Worked exercise: using WC in SIESTA, determine the biaxial strain in the (001) plane for which the density of Ni2SiGe (Pmc2_1) equals 6.977 g/cm³ to within 0.020 g/cm³. We are restricted to the settings -3, -1.5, 0, +1.5 and +3 %, since runs are possible at these and at no others.

We begin at 0 % and obtain 7.185 g/cm³. As the current value is too high and stretching a crystal usually lowers its density, the search moves to +1.5 %. This gives 7.077 g/cm³. Drawing a straight line through the two most recent results, we expect the target near +2.9 %. We therefore run at +3 %, the closest setting to hand, and obtain 6.970 g/cm³. This lies within the tolerance, so we are finished after three runs.

The table that follows lists each run in turn, in the order in which it was made.

```
strain (%)  density (g/cm³)
0                     7.185
1.5                   7.077
3                     6.970
```